## Search over biaxial strain in the (001) plane for a target mean nearest-neighbour distance in AlAgTe2 (I-42d)

At which biaxial strain in the (001) plane does the mean nearest-neighbour distance of AlAgTe2 (I-42d) come to 2.702 Å, within 0.001 Å? Calculations with PET-OMat-S in UPET 0.3.1 are used to answer this. Runs are possible at -0.8, 0, +0.8 and +1.6 % only, so the answer has to be one of these settings.

At 0 %, the first run yields 2.699 Å. The value so far is too low. Since stretching a crystal usually moves its atoms apart, the next setting is +0.8 %, which gives 2.703 Å.

With this value inside the tolerance, the search stops after two runs. Interpolation between the runs puts the setting for exactly 2.702 Å at about +0.600 %.